## The share of Co replaced by Ni at which Hf3Co2Si3 (Cmcm) attains a specified density

The density of Hf3Co2Si3 (Cmcm) is to be brought to 10.308 g/cm³, within 0.004 g/cm³, by adjusting the share of Co replaced by Ni. All runs use PBEsol in the unnamed code. Calculations are available only at the following settings: 0, 25, 50, 75 and 100 %.

The search begins at 25 %, which gives 10.347 g/cm³. The first value lies above the target. To determine which way to proceed, a second calculation is made at 0 %, giving 10.370 g/cm³.

From the last two runs, a linear estimate puts the target at approximately 67 %. The nearest setting that can be used is 75 %, which gives 10.309 g/cm³. With this result inside the tolerance, the search stops.